So for NaMgAs (P4/nmm), we're looking for the biaxial strain in the (001) plane where the volume per atom comes out at 22.4 Å³, within 0.1 Å³. The runs are WC, done in SIESTA. The choices are -2.25, -1.5, -0.75 and 0 %. Those are the only settings we can run.

Start with 0 %. It comes out at 23.1 Å³. The last value was too high. We know stretching a crystal usually gives it more volume. That tells us the side to search. -0.75 % is next, and it gives 22.9 Å³.

The straight line through the last two results reaches the target near -2.62 %. So next is -2.25 %, the closest we have. That gives 22.4 Å³. Close enough to 22.4 Å³. We can stop.